The question is which of 13 crystals that contain sulfur has a mean nearest-neighbour distance within 0.03 Å of 2.40 Å. r2SCAN calculations in the unnamed plane-wave code are done for one candidate at a time. For all candidates the mean atomic mass is known in advance. The values are:

| candidate | structure | mean atomic mass (u) |
|---|---|---|
| Zn2HgS3 | I2_12_12_1 | 71.25 |
| Li6WSnS8 | P-42m | 37.54 |
| Cd3Pb3Te5S | Pmmm | 135.74 |
| MnCd3S4 | Pmm2 | 65.05 |
| In4CdAs4S | R3m | 90.34 |
| Cu2GeS3 | Cc | 49.32 |
| Al2AgAuS4 | P3m1 | 60.88 |
| Cd2SeS | P4/nmm | 83.96 |
| Sn4PbTe2S3 | R3m | 103.34 |
| Zr2HfSnS2O6 | Fmm2 | 53.31 |
| Hg3SnTe2S2 | P4/mmm | 129.97 |
| Mg2SeS | I-42d | 39.91 |
| AlGaAg2S4 | I-4 | 55.09 |

Earlier results for crystals that contain sulfur show that those with a higher mean atomic mass mostly have a larger mean nearest-neighbour distance. This was used to guide the choice. The first candidate is In4CdAs4S, with a mean nearest-neighbour distance of 2.60 Å. Because the result is too high, MnCd3S4 is calculated next, as its mean atomic mass of 65.05 u is lower. It gives 2.48 Å. From the last two results, a linear estimate gives roughly 48.19 u for the mean atomic mass. The candidate left that comes nearest is Cu2GeS3 (49.32 u). It gives 2.25 Å. A straight line through the last two results puts the target at a mean atomic mass of about 59.58 u. Of the crystals left, Al2AgAuS4 comes nearest, at 60.88 u, and gives 2.39 Å. With this result the search is complete: this crystal is the one required.